A target density among crystals of space group Cmc2_1

One of 12 crystals of space group Cmc2_1 is to be found whose density is 3.45 g/cm³, to within 0.10 g/cm³. r2SCAN+rVV10 calculations in VASP treat one candidate at a time. For all candidates, the mean atomic mass is already available:

| candidate | mean atomic mass (u) |
|---|---|
| SnTe | 123 |
| GeSnTe4 | 117 |
| SnS | 75 |
| Na2Se2S | 47 |
| Sn4Te3S | 111 |
| SiTe | 78 |
| Na2S3 | 28 |
| ZrGeTe4 | 112 |
| Cs2S3 | 72 |
| HfGeTe4 | 127 |
| GeSn3Se4 | 93 |
| SnSe | 99 |

Earlier results for crystals of space group Cmc2_1 show that those with a higher mean atomic mass mostly have a higher density. This guides the choice.

GeSn3Se4 is calculated first and gives 5.85 g/cm³.

To lower the result, the next crystal has a lower mean atomic mass: Na2S3, 28 u, giving 2.29 g/cm³.

By a straight line through the last two points, the target lies near a mean atomic mass of 49 u. Na2Se2S, with 47 u, comes closest and gives 3.38 g/cm³.

The search is over: this is the crystal sought. Total: three runs.